Among 11 crystals that contain tungsten, we look for one whose volume per atom equals 17.4 Å³ within 0.3 Å³. GPAW calculates the volume per atom at the PBE+D3(BJ) level for one candidate at a time. The following table gives the mean atomic mass of every candidate.

```
candidate    structure  mean atomic mass (u)
W2SeS3          Pmc2_1                    90
ReW3Te6Se2          Pm                   138
TaWMo2Te8           Pm                   131
VWMo2S8           Pmm2                    57
VWO4             P-6m2                    50
ZrWTeS3          P-6m2                    83
W3MoSeS7          P3m1                    79
Ta2W2Te3Se5       P3m1                   126
WMo2S6              Cm                    63
TaNbW2S8            P1                    75
NbWMo2Se8         P3m1                    92
```

Earlier results show a trend within crystals that contain tungsten. A higher mean atomic mass mostly comes with a larger volume per atom, which points to the next candidate.

The search begins with ZrWTeS3. Its volume per atom comes out at 20.4 Å³.

That is too high, so the next candidate has a lower mean atomic mass: VWMo2S8, at 57 u. It gives 17.0 Å³.

From the last two results, a linear estimate gives a mean atomic mass of about 60 u. The closest candidate left is WMo2S6 (63 u), which gives 17.2 Å³.

That value meets the target, which identifies this crystal and ends the search.